## Finding the strain along [100] under uniaxial stress at which Nb2Cr2CN (P4mm) reaches a target transverse strain

In this protocol the strain along [100] under uniaxial stress is varied until the transverse strain of Nb2Cr2CN (P4mm), calculated with PBEsol in VASP, matches -0.87 % within 0.08 %. The setup permits computations at -3, -1.5, +1.5 and +3 %, and no further settings are included in the series.

At -3 %, the starting point of the search, the result is 0.81 %. As the current result is too high and a crystal that is stretched in one direction usually shrinks across it, the search continues on the side this indicates, with -1.5 %. That run gives 0.40 %. Fitting a straight line to the last two results suggests a setting of about +3.1 %. The run at +3 %, which is closest to this estimate, gives -0.83 %. That is close enough to the target, so the search stops at this point, having taken three runs.